### Search over biaxial strain in the (001) plane for the mean nearest-neighbour distance of Ga2SbAs (Pmm2)

Question: at which biaxial strain in the (001) plane does the mean nearest-neighbour distance of Ga2SbAs (Pmm2) reach 2.543 Å, within 0.001 Å? The answer is obtained from PBE calculations in VASP. Calculations are available only at -1, 0, +1 and +2 %.

An initial calculation at 0 % gives 2.551 Å. It is known that stretching a crystal usually moves its atoms apart. As the value so far is too high, the search continued with -1 %. The result was 2.543 Å. This satisfies the tolerance for the target value 2.543 Å, and the search ends after two runs.